The question is which of 11 films with (11-20) faces has an ionisation energy of 5.810 eV, within 0.100 eV. I calculate the ionisation energy with r2SCAN in VASP 6.6.1, one candidate at a time. For each candidate, the band gap is known from earlier calculations:

| candidate | crystal structure | film | band gap (eV) |
|---|---|---|---|
| CaCuP(11-20) | P6_3/mmc | 4.0 Å | 1.151 |
| Ba2Li2CS(11-20) | P-6m2 | 8.3 Å | 0.290 |
| Cd3Hg2Se2S3(11-20) | R3m | 4.3 Å | 1.929 |
| Zn3Hg2SeS4(11-20) | R3m | 5.9 Å | 2.071 |
| GeSnTeSe(11-20) | R3m | 4.2 Å | 1.093 |
| Al2SbAs(11-20) | R3m | 10.5 Å | 0.833 |
| ZnCdTeSe(11-20) | R3m | 4.3 Å | 2.491 |
| Zn3SeS2(11-20) | P3m1 | 7.7 Å | 2.797 |
| Cs3K2AgSb2(11-20) | R-3m | 9.3 Å | 0.490 |
| HgCdTe2(11-20) | R3m | 9.4 Å | 1.265 |
| MgHgTeSe(11-20) | R3m | 6.7 Å | 1.758 |

For films with (11-20) faces, earlier results link a larger band gap to a higher ionisation energy in most cases. That guided which candidate I took.

The first calculation, for Zn3Hg2SeS4(11-20), gives an ionisation energy of 6.148 eV.

Since the result is above the target, I picked a crystal with a smaller band gap: Cd3Hg2Se2S3(11-20), at 1.929 eV. It gives 5.867 eV.

That matches the target of 5.810 eV, and the search ends after two runs.